The task is to find the strain along [110] under uniaxial stress that brings the minimum direct gap of BP (zinc blende) to 3.28 eV, within 0.02 eV. Calculations with PBEsol+D3(BJ) in GPAW 26.7.0 answer it. At present the workflow accepts just the settings -1.5, -1, -0.5 and 0 %.

At 0 %, the first calculation yields 3.41 eV. At the outermost setting the first run gives a value that is too high. The remaining candidates all lie on one side, and the next run, with −1 %, gives 3.25 eV. The next run, at −0.5 %, lies between −1 % and 0 %, whose results enclose the target. It gives 3.33 eV. Neither −1 % nor −0.5 % reaches the tolerance, although 3.28 eV lies between their results. The search therefore stops with −1 % as the nearest setting, giving 3.25 eV, and estimates by a straight line that the target falls at about −0.81 %.